Goal of this workflow: a strain normal to the plane of -0.067 % (within 0.020 %) for GaBAsN (P-6m2), reached by adjusting the biaxial strain in the (0001) plane. Each run is a rev-vdW-DF2 calculation in VASP 6.6.1. The set of settings that can be run is fixed to -1, -0.5, +0.5 and +1 %.

To begin, we calculate at -0.5 %. The result is 0.148 %.

The current result is too high. It is known that a crystal that is stretched in a plane usually gets thinner across it, so the search continues with +0.5 %. This gives -0.063 %. The result falls within the tolerance, which completes the search.